The aim is to find, among 10 crystals of space group P3m1, one whose c-axis phonon-limited electron mobility at 300 K is 1188.23 cm²/(V s) to within 70.00 cm²/(V s). Each candidate is calculated in turn with r2SCAN, using VASP. For the mobility, the bands were fitted to HSE06 in VASP, and the electron–phonon couplings come from a GGA in Quantum ESPRESSO. We already have the effective electron mass for all candidates from earlier calculations. Here they are:

| candidate | electron mass (mₑ) |
|---|---|
| MgZn2SeS2 | 0.19 |
| GaB2SbP2 | 0.33 |
| Zn2TeSe | 0.13 |
| Y2AlInN4 | 0.19 |
| Al2InP3 | 0.35 |
| ZnBeTe2 | 0.36 |
| InSiCN | 0.23 |
| MgCdSnS3 | 0.29 |
| Al2InAs3 | 0.10 |
| AlGaTlP3 | 0.10 |

In earlier results for crystals of space group P3m1, the ones whose effective electron mass is larger mostly have a c-axis phonon-limited electron mobility at 300 K that is lower, so the effective electron mass is a useful guide here. The search begins with ZnBeTe2. Its c-axis phonon-limited electron mobility at 300 K is 96.00 cm²/(V s). That is too low, so a crystal with a smaller effective electron mass is next: InSiCN, whose effective electron mass is 0.23 mₑ. It gives 1142.58 cm²/(V s). This crystal meets the requirement, which finishes the search after two runs.